## How the volume per atom of FeF3 (ReO3 type) depends on biaxial strain in the (001) plane

For FeF3 (ReO3 type), I searched for the biaxial strain in the (001) plane that gives a volume per atom of 15.027 Å³, within 0.030 Å³. The runs used PBEsol in GPAW. The settings available to me are -0.8, 0, +0.8 and +1.6 %, and nothing in between.

I started at 0 %. That gives 14.629 Å³. The current value is too low. The relevant fact here is that stretching a crystal usually gives it more volume. Following it, the next setting is +0.8 %. That run gives 14.835 Å³.

From the last two runs, a linear estimate gives about +1.55 %. The closest available choice is +1.6 %. The result there is 15.044 Å³. That is within the tolerance, so the search stops here.

I have put every run in the table below, in order.

| strain (%) | volume per atom (Å³) |
|---|---|
| 0 | 14.629 |
| 0.8 | 14.835 |
| 1.6 | 15.044 |